## Selecting a crystal by transverse speed of sound among crystals of space group C2/m that contain gold

Here, 8 crystals of space group C2/m that contain gold are candidates, and the task is to find one whose transverse speed of sound is 1.73 km/s, within 0.01 km/s. Transverse speed of sound is calculated for each in turn with EAM in LAMMPS.

The table below lists the volume per atom of each candidate, taken from earlier calculations.

```
candidate  volume per atom (Å³)
Ni2AgAu                    14.4
CoCuAu2                    14.4
AgAu3Pd4                   15.8
AgAuPt2                    15.6
AgAu3Pd2                   16.1
CoAgAu2                    15.5
AgAuPd2                    15.7
FeAu3                      15.5
```

Among crystals of space group C2/m that contain gold, a larger volume per atom has mostly gone with a lower transverse speed of sound in earlier results. The search uses this as a guide. Starting with CoAgAu2, the transverse speed of sound comes out as 1.65 km/s. Since the result is too low, Ni2AgAu is chosen for its smaller volume per atom (14.4 Å³). It gives 1.74 km/s. Here the result falls within the tolerance, identifying this crystal as the one looked for.